At which biaxial strain in the (11-20) plane does the mean nearest-neighbour distance of Cd4Hg2SeS5 (P3m1) reach 2.5547 Å, to within 0.0020 Å? Calculations with PBEsol in Quantum ESPRESSO 7.5 are used to find out. Runs are possible at 0, +1.5, +3 and +4.5 % and at no other settings.

The search starts at +3 %. The result there is 2.5647 Å. The value so far is too high. Since stretching a crystal usually moves its atoms apart, the next setting to try is 0 %, which gives 2.5404 Å.

From the last two runs, a linear estimate places the target near +1.8 %. The run at +1.5 %, the nearest available, yields 2.5535 Å. Since this is close enough to 2.5547 Å, the search ends at this point.

Below, the runs just described are listed in the order in which they took place.

<table>
<tr><th>strain (%)</th><th>mean nearest-neighbour distance (Å)</th></tr>
<tr><td>3</td><td>2.5647</td></tr>
<tr><td>0</td><td>2.5404</td></tr>
<tr><td>1.5</td><td>2.5535</td></tr>
</table>